**Tuning the volume per atom of KI (rock salt) by share of I replaced by F**

The aim was to find the share of I replaced by F at which the volume per atom of KI (rock salt) reached 34.4 Å³, within 1.0 Å³. This was done with PET-OMAD-S calculations in UPET 0.3.1. Runs could be performed only at 0, 25, 50, 75 and 100 %.

The first run, at 0 %, gave 43.0 Å³. Since the first run was at the limit of the range and gave too high a value, every remaining candidate lay on one side of it. The following run used 25 % and returned 39.0 Å³. Drawing a straight line through the last two results placed the target near 54 %. The closest setting available was 50 %, and it gave 34.2 Å³. This was within the tolerance, and the search ended there.